The aim was a bulk modulus of 162.81 GPa for MgB2 (P6/mmm), with a tolerance of 0.80 GPa, reached by varying the share of Mg replaced by Sc. All runs were done in UPET 0.3.1 at the PET-OMAD-S level. Runs were available for 0, 25, 50, 75 and 100 %, and only for these.

The search began at 100 %, which gave 177.91 GPa. The value from the first run was too high. That run had used an extreme setting, so all remaining settings lay on one side of it, and 75 % came next, giving 168.29 GPa. A linear estimate from the last two runs put the target at about 61 %. The run was made at 50 %, the closest setting available, and gave 164.22 GPa. The step had been in the right direction but too short. The next run, at 25 %, went further and gave 162.31 GPa. The search ended here, since the result was within the tolerance. Interpolated between the runs, exactly 162.81 GPa would have been reached at about 31.5 %.